The following runs, performed with EAM in LAMMPS 22 Jul 2025, seek the strain along [111] under uniaxial stress that brings the transverse strain of Al (fcc) to -0.556 %, with a tolerance of 0.070 %. Calculations are available only at the following settings: -2, -1, +1 and +2 %.

At -2 %, the initial calculation yields 0.732 %. So far the result is too high. It is known that a crystal that is stretched in one direction usually shrinks across it. The search therefore moves to -1 %, which yields 0.345 %. A linear estimate based on the last two results places the target near +1.3 %. The closest setting that can be used is +1 %, and it yields -0.304 %. A straight line through the last two runs reaches the target at about +1.8 %. The nearest available setting is +2 %, which gives -0.576 %. The result is within the tolerance, so no further run is needed. In total, four runs were made.